The task is to find which of 10 crystals of three elements has a maximum zone-centre phonon frequency without LO shift of 139.6 cm⁻¹, within 30.0 cm⁻¹. The maximum zone-centre phonon frequency without LO shift is calculated for one candidate at a time with PBEsol in VASP. The table below gives the mean atomic mass for each candidate.

<table>
<tr><th>candidate</th><th>structure</th><th>mean atomic mass (u)</th></tr>
<tr><td>Ga2PN</td><td>R3m</td><td>46.1</td></tr>
<tr><td>ZrSiC2</td><td>Pmm2</td><td>35.8</td></tr>
<tr><td>BPC2</td><td>Pmm2</td><td>16.5</td></tr>
<tr><td>Zn4Ga2O7</td><td>P6_3/mmc</td><td>39.5</td></tr>
<tr><td>Zr2NiPd</td><td>P4/mmm</td><td>86.9</td></tr>
<tr><td>Sc2AlN3</td><td>Immm</td><td>26.5</td></tr>
<tr><td>HfGaPd2</td><td>Heusler</td><td>115.3</td></tr>
<tr><td>YScAs2</td><td>P4/mmm</td><td>70.9</td></tr>
<tr><td>Na2AgI3</td><td>P-3m1</td><td>89.1</td></tr>
<tr><td>CdHgS2</td><td>P-4m2</td><td>94.3</td></tr>
</table>

In earlier results for crystals of three elements, mean atomic mass and maximum zone-centre phonon frequency without LO shift mostly change in opposite directions. Candidates are chosen accordingly. Starting with BPC2, the result is 1025.5 cm⁻¹. The result exceeds the target. The next candidate has a higher mean atomic mass: CdHgS2 (94.3 u), which gives 279.0 cm⁻¹. The linear estimate is a mean atomic mass of about 108.8 u. Among the candidates not yet calculated, HfGaPd2 is closest with 115.3 u. It gives 151.6 cm⁻¹. This crystal is the one sought, and the search ends.